Take NaMoSO (R3m). Which biaxial strain in the (0001) plane gives it a volume per atom of 13.80 Å³, to within 0.03 Å³? We'll find out by running r2SCAN+D3(BJ)-ATM in the unnamed code. We can't pick any setting we like. We can run at -1, 0, +1 and +2 %, and only there.

Let's begin at 0 %. We get 13.46 Å³. Our value is too low. Because stretching a crystal usually gives it more volume, the next step is +2 %. It gives 13.80 Å³. This one is within the tolerance. So we are finished. It took two runs.